Dependence of the density of CoPtO2 (R-3m) on biaxial strain in the (0001) plane

The target is a density of 11.247 g/cm³ ± 0.040 g/cm³ for CoPtO2 (R-3m). The biaxial strain in the (0001) plane is varied, and each setting is evaluated with PBEsol in the unnamed code. No settings other than 0, +1.5, +3 and +4.5 % are accessible in the calculations.

The first setting tested was 0 %, giving 11.769 g/cm³.
As the result is too high and stretching a crystal usually lowers its density, the search was moved accordingly. With +1.5 %, 11.512 g/cm³ was obtained.
Joining the last two results by a straight line puts the target at roughly +3.0 %. At +3 %, the nearest available setting, the result was 11.263 g/cm³.
The required value of 11.247 g/cm³ is reproduced within the tolerance. No further settings were tried.